Which of 14 crystals that contain indium has a formation energy of -1.1008 eV/atom, to within 0.0500 eV/atom? The formation energy is calculated for one candidate after another with r2SCAN in VASP. The mean atomic mass is already known for each candidate and is listed below.

| candidate | structure | mean atomic mass (u) |
|---|---|---|
| In8Sb3As2P3 | Pm | 95 |
| LaLuIn2O6 | I-42m | 64 |
| Ga5InSb4As2 | P3m1 | 92 |
| In2Ag | I4/mcm | 113 |
| InAuSe2 | R3m | 117 |
| Al2Ga3In5Sb10 | Pm | 103 |
| Al3InSb3N | R3m | 72 |
| Sc2AlIn2N5 | R-3m | 42 |
| InCu2Au2Bi | I4mm | 141 |
| AlGa2InP4 | Cm | 51 |
| KIn2SbC | P4mm | 81 |
| In2AsP | P-4m2 | 84 |
| Al5InN6 | P31m | 28 |
| AlInAsP | R3m | 62 |

Among crystals that contain indium, a higher mean atomic mass has mostly gone with a higher formation energy in earlier results, and the choice here follows this. For the first candidate, InAuSe2, the formation energy comes out at -0.2049 eV/atom. Since the result is above the target, In2AsP is chosen next for its lower mean atomic mass of 84 u. Its result is -0.3769 eV/atom. Since the result is too high, AlGa2InP4 is chosen next for its lower mean atomic mass of 51 u, and it gives -0.5070 eV/atom. Too high. Next is Al5InN6, whose mean atomic mass of 28 u is lower, with a result of -1.4079 eV/atom. Joining the last two results by a straight line gives a mean atomic mass of about 36 u. Sc2AlIn2N5, with 42 u, is nearest among those left and yields -1.0774 eV/atom. This crystal is the one that was looked for, and the search ends here.